**Finding a crystal with a wanted band gap among crystals that contain lanthanum**

Which of these 9 crystals that contain lanthanum reaches a band gap of 1.64 eV, to within 0.20 eV? To find out, we run PBEsol calculations in Quantum ESPRESSO, one crystal after another. The table below lists the mean nearest-neighbour distance of each candidate, taken from earlier calculations.

| candidate | mean nearest-neighbour distance (Å) |
|---|---|
| La3YO6 (P3m1) | 2.360 |
| KLaSe2 (R-3m) | 3.078 |
| LaScO3 (R-3c) | 2.133 |
| LaGe (Cmcm) | 3.096 |
| LiLaSO (P4/nmm) | 2.390 |
| SrLaCd4 (F-43m) | 3.171 |
| LaScInBiO6 (Pm) | 2.115 |
| La2TeSO (I-4m2) | 2.797 |
| La2ScAlS6 (P4/mmm) | 2.518 |

In earlier results for crystals that contain lanthanum, the band gap was mostly smaller where the mean nearest-neighbour distance was larger. We use that to pick the next candidate.

1. We start with SrLaCd4, which gives 0.00 eV.
2. We need to go up, so we try La2TeSO, whose mean nearest-neighbour distance of 2.797 Å is smaller. The calculation gives 1.58 eV.

The result of 1.58 eV for La2TeSO is within tolerance, and the search ends here after two runs.